### Density of GaB2SbN2 (Cm) as a function of pressure

Runs in the unnamed code with rVV10 are used to find the pressure at which the density of GaB2SbN2 (Cm) comes to 4.565 g/cm³, to within 0.060 g/cm³. Runs are possible only at 0, 2, 4 and 8 GPa.

The first run, at 4 GPa, gives 4.032 g/cm³. 8 GPa is tried next because the value so far is too low and pressure raises the density. The result is 4.547 g/cm³. The result is within the tolerance. The search is complete after two runs.